Problem: which of 12 crystals that contain bromine has a Debye temperature of 182 K, within 7 K? The Debye temperature is calculated with PBE in VASP, one candidate at a time.

Known in advance for every candidate: the mean atomic mass.

```
candidate                   mean atomic mass (u)
Cs3Br2Cl (P-6m2)                           99.00
Mg4PBr5 (P-62m)                            52.77
CsCdIBr2 (P4/mmm)                         106.41
Cs2Rb3KBr6 (Cmmm)                          86.73
CsRb3H2Br2 (I4/mmm)                        68.89
RbHgBr3 (cubic perovskite)                105.15
Rb3BrCl2 (P-3m1)                           67.87
Na2BrF (P4/mmm)                            36.22
Tl3Br2Cl (P-6m2)                          134.73
CsK3I2Br2 (I4/mmm)                         82.98
CsCaIBr2 (P4/mmm)                          91.94
NaScPBr (R3m)                              44.71
```

In earlier results for crystals that contain bromine, the mean atomic mass and the Debye temperature mostly move in opposite directions: a higher mean atomic mass, a lower Debye temperature. This trend guides the search among the candidates. First candidate: Na2BrF, with 274 K. Too high. Next is a crystal with a higher mean atomic mass, namely CsK3I2Br2 (82.98 u), which gives 126 K. The linear estimate from the last two results is a mean atomic mass of about 65.29 u. The closest remaining candidate is Rb3BrCl2, at 67.87 u, which gives 152 K. Linear estimate: mean atomic mass about 50.44 u. Nearest remaining candidate: Mg4PBr5, 52.77 u. Result: 201 K. The search ends without a match. From the results so far and the rule that guided the search, the wanted crystal should have a mean atomic mass between 52.77 u and 67.87 u, but none of the untried candidates falls in that interval. The closest result was that of Mg4PBr5, at 201 K.